We want to find, among 10 crystals that contain zinc, one with a transverse speed of sound of 2.4 km/s give or take 0.1 km/s. Each candidate is calculated in turn using LAMMPS with Stillinger-Weber. Each candidate's mean atomic mass is available from the outset and is listed below.

```json
[
  {"candidate": "Zn3CdHgTe5", "structure": "Cc", "mean atomic mass (u)": 114.7},
  {"candidate": "Zn2Cd3HgSe6", "structure": "Cm", "mean atomic mass (u)": 95.2},
  {"candidate": "Zn6CdTe4Se3", "structure": "R3m", "mean atomic mass (u)": 89.4},
  {"candidate": "ZnCd3Te2SeS", "structure": "Cm", "mean atomic mass (u)": 96.1},
  {"candidate": "Zn2CdHg3Te6", "structure": "Cm", "mean atomic mass (u)": 134.2},
  {"candidate": "Zn7Hg2Te6S3", "structure": "Cm", "mean atomic mass (u)": 95.6},
  {"candidate": "ZnCd6Hg3Te8Se2", "structure": "C2", "mean atomic mass (u)": 126.0},
  {"candidate": "Zn2Cd2TeSe2S", "structure": "P2", "mean atomic mass (u)": 84.1},
  {"candidate": "ZnCd3HgSe5", "structure": "Cc", "mean atomic mass (u)": 99.8},
  {"candidate": "Zn5CdTe2Se3S", "structure": "Cm", "mean atomic mass (u)": 80.3}
]
```

The search draws on a trend seen in earlier results for crystals that contain zinc: a higher mean atomic mass mostly comes with a lower transverse speed of sound.

First up is Zn7Hg2Te6S3. The calculation gives a transverse speed of sound of 2.1 km/s.

We need to go up, so we try Zn2Cd2TeSe2S, whose mean atomic mass of 84.1 u is lower. The calculation gives 2.4 km/s.

Since the value is within the tolerance, this is the crystal the search was meant to find.